MACE-MPA-0 calculations in MACE are used to find at which biaxial strain in the (110) plane the volume per atom of In2Ge2O7 (Fd-3m) equals 11.047 Å³, within 0.010 Å³. The accessible settings are limited to -1, -0.5, 0, +0.5 and +1 %, and no intermediate values can be run.

A first run at 0 % yields 10.925 Å³. At this stage the value is too low. Given that stretching a crystal usually gives it more volume, +0.5 % is the setting to try next, and it gives 10.982 Å³. A straight line through the last two runs reaches the target at about +1.07 %. The nearest available setting is +1 %, which gives 11.040 Å³. This meets the target of 11.047 Å³ within the tolerance, and no further runs are needed after three runs.

The table below gives every run from this study in the order it was carried out.

| strain (%) | volume per atom (Å³) |
|---|---|
| 0 | 10.925 |
| 0.5 | 10.982 |
| 1 | 11.040 |